This search uses PBEsol in VASP to find out at which shear strain between [001] and [100] the mean nearest-neighbour distance of Co4Ir2WMo (Amm2) comes to 2.5318 Å, within 0.0010 Å. The available settings are limited to 0, +1.2, +2.4 and +3.6 %.

We start at 0 %, which gives 2.5377 Å. Run one used an extreme setting, and its value was too high. That leaves settings on one side only, and +2.4 % comes next, giving 2.5241 Å. A linear estimate from the last two runs points to about +1.0 %. The closest setting we can use is +1.2 %, and it gives 2.5323 Å. That falls within tolerance, which finishes the search in three runs.

Below is a summary of all runs, in the same order in which they were carried out.

| strain (%) | mean nearest-neighbour distance (Å) |
|---|---|
| 0 | 2.5377 |
| 2.4 | 2.5241 |
| 1.2 | 2.5323 |